In this example, the strain along [001] under uniaxial stress is sought at which the volume per atom of CsKHI (P4mm) reaches 39.331 Å³, within 0.030 Å³. The question is answered by calculations with LDA in VASP 6.6.1. It should be kept in mind that runs are possible at 0, +1, +2 and +3 % and at no other settings.

The first run is made at 0 %, and a value of 39.172 Å³ is obtained. A value that is too low has been obtained. As stretching a crystal usually gives it more volume, the next run is made at +2 %. This run yields 39.541 Å³. A linear estimate from the last two runs puts the target at about +0.9 %. Since the nearest setting that can be used is +1 %, the next run is made there. It gives 39.351 Å³. The required accuracy has been reached, and the search is finished with three runs.